The aim was to find which of 10 crystals of space group P3m1 that contain fluorine had a band gap of 6.991 eV, within 0.300 eV. The band gap was calculated for one candidate at a time with PBEsol in Quantum ESPRESSO.

Values of volume per atom for all candidates were available from earlier calculations and are tabulated below.

<table>
<tr><th>candidate</th><th>volume per atom (Å³)</th></tr>
<tr><td>CsHfTlF6</td><td>18.233</td></tr>
<tr><td>CsKHfF6</td><td>17.855</td></tr>
<tr><td>Cu2IF</td><td>18.383</td></tr>
<tr><td>BaSrPbF6</td><td>17.492</td></tr>
<tr><td>MgZnNF</td><td>13.537</td></tr>
<tr><td>CsRbTiF6</td><td>17.255</td></tr>
<tr><td>MgCuNF</td><td>13.287</td></tr>
<tr><td>CsRbZrF6</td><td>18.392</td></tr>
<tr><td>MgCdNF</td><td>15.295</td></tr>
<tr><td>CsRbSnF6</td><td>18.094</td></tr>
</table>

Earlier data on crystals of space group P3m1 that contain fluorine linked a larger volume per atom with a larger band gap in most cases. This relation, limited to crystals of space group P3m1 that contain fluorine, directed the search. Candidate 1, MgZnNF, gave a band gap of 0.000 eV. Since the value fell short of the target, CsKHfF6 was chosen for its larger volume per atom of 17.855 Å³. Its result was 7.249 eV. This was the crystal sought, and the search for 6.991 eV ended after two runs.